For VRh2Sn (I4/mmm), the maximum atomic spin moment should be 1.68 μB, within 0.01 μB. Which biaxial strain in the (001) plane gives this? r2SCAN calculations in VASP are used to find out. The available settings are -0.5, 0, +0.5 and +1 %, and no others.

At +1 %, the first run gives 1.77 μB.

The first value was too high, and it came from an end setting. Only one direction is open. The next run uses 0 % and gives 1.71 μB.

Draw a straight line through the last two results. It meets the target near -0.50 %. So the next run is at -0.5 %, which gives 1.68 μB.

This meets the target 1.68 μB. No further runs are needed.

For reference, the table below shows each run in turn.

| strain (%) | max. spin moment of an atom (μB) |
|---|---|
| 1 | 1.77 |
| 0 | 1.71 |
| -0.5 | 1.68 |